The task is to find the share of Au replaced by Pd at which Au (fcc) has a bulk modulus of 169.7 GPa, within 1.0 GPa. The calculations use PBE in VASP 6.6.1. Results can be obtained at 0, 25, 50, 75 and 100 % only.

The search begins at 50 %, which gives 155.2 GPa. This is below the target. To learn which way to go, a second run is made at 0 %. It gives 140.3 GPa. A straight line through the last two runs reaches the target near 99 %. The nearest available setting is 100 %, which gives 169.1 GPa. This is within the tolerance. The search ends.